## Search over biaxial strain in the (0001) plane for a chosen phonon-limited electron mobility at 300 K normal to the strained plane in CdH2O2 (P-3m1)

The aim is to find the biaxial strain in the (0001) plane at which the phonon-limited electron mobility at 300 K normal to the strained plane of CdH2O2 (P-3m1) reaches 84 cm²/(V s), to within 1 cm²/(V s). The phonon-limited electron mobility at 300 K normal to the strained plane is calculated with PBE+D3(BJ) in Quantum ESPRESSO. The mobility also draws on other calculations: HSE06 bands from VASP, and GGA electron–phonon couplings from Quantum ESPRESSO. Calculations are available only at the following settings: -2.4, -1.6, -0.8 and 0 %.

A first calculation at 0 % gives 79 cm²/(V s).

The first run was made at a setting at one end of the range, and its value was too low, so only settings on one side remain. The next run therefore uses -0.8 %, which gives 84 cm²/(V s).

The result agrees with the target of 84 cm²/(V s) within the tolerance, so the search stops here.